Using MACE with MACE-MPA-0, we searched for the biaxial strain in the (0001) plane that brought the volume per atom of Hf5SnN8 (R-3m) to 13.08 Å³, within a tolerance of 0.02 Å³. Only the settings -3, -2, -1 and 0 % were available for the calculations.

A first calculation was performed at 0 % and yielded 13.23 Å³. The next step followed from the fact that stretching a crystal usually gives it more volume. Given that the value so far was too high, −2 % was evaluated and produced 12.93 Å³. A linear estimate based on the last two runs gave about −1.0 %, and the next calculation was made at the nearest setting, −1 %. It gave 13.08 Å³. The result was accordingly accepted as matching the target of 13.08 Å³, and the search was stopped.